At which strain along [110] under uniaxial stress does the maximum atomic spin moment of Fe3Ni3Pt2 (P4mm) reach 2.800 μB, within 0.004 μB? PBEsol calculations in VASP 6.6.1 answer this. Only -4.5, -3, -1.5 and 0 % are available as settings for the runs.

The first run, at 0 %, gives 2.844 μB. Since the first run, at an extreme setting, came out too high, the search can only move in one direction. −1.5 % is next and yields 2.829 μB. From a straight line through the last two points, the target lies at about −4.4 %. At −4.5 %, the nearest available setting, the run gives 2.757 μB. The linear estimate from the last two runs is about −2.7 %, so the next run is at −3 %, the closest available setting: 2.801 μB. The result is close enough to 2.800 μB, and the search ends here.